### Finding a crystal with a given volume per atom among crystals that contain antimony

The search covers 10 crystals that contain antimony, with the goal of a volume per atom of 21.489 Å³ within 0.700 Å³. One candidate at a time is calculated with SevenNet-0, run in SevenNet. The following table lists the candidates together with their known mean atomic mass.

```
candidate,structure,mean atomic mass (u)
GaIn3Sb2As2,P3m1,101
In7Sb2P5,R3m,86
Na6BiSb,P-6m2,59
Ga3SbAs2,P3m1,80
LaSc2SbO6,R32,45
GaSbN2,R-3m,55
Y4NbBi2SbSe14,C2/m,95
KCo2SbAs,I4mm,71
B2SbAs,P3m1,55
Al2In4Sb5As,P3m1,100
```

In earlier results for crystals that contain antimony, candidates with a higher mean atomic mass have mostly had a larger volume per atom. This is used here to narrow the choice.

1. We begin with Al2In4Sb5As, for which the calculation gives 33.096 Å³.
2. Since the last result is too high, KCo2SbAs is chosen next for its lower mean atomic mass of 71 u. The calculation gives 21.661 Å³.

Its result matches the target of 21.489 Å³ within the tolerance, so the search stops after two runs with this crystal.